Target: an effective electron mass of 0.181 mₑ for CsPbCl3 (cubic perovskite), tolerance 0.002 mₑ. Variable: share of Cl replaced by I. Calculations: rSCAN in GPAW. Before these calculations, all structures had been relaxed with r2SCAN. Runs are available only at the following settings: 0, 33.3, 66.7 and 100 %.

A first calculation at 33.3 % returns 0.190 mₑ. The result is above the target. A second run at 100 % is needed to see which way to go, and it gives 0.178 mₑ. The target lies between the results at 33.3 % and 100 %, so the next run is at 66.7 %, between the two. It gives 0.186 mₑ. The results for the adjacent settings 66.7 % and 100 % enclose 0.181 mₑ, yet each lies outside the tolerance. The closest result belongs to 100 % and amounts to 0.178 mₑ. Joining the two results by a straight line gives an estimate of about 88 % for the target.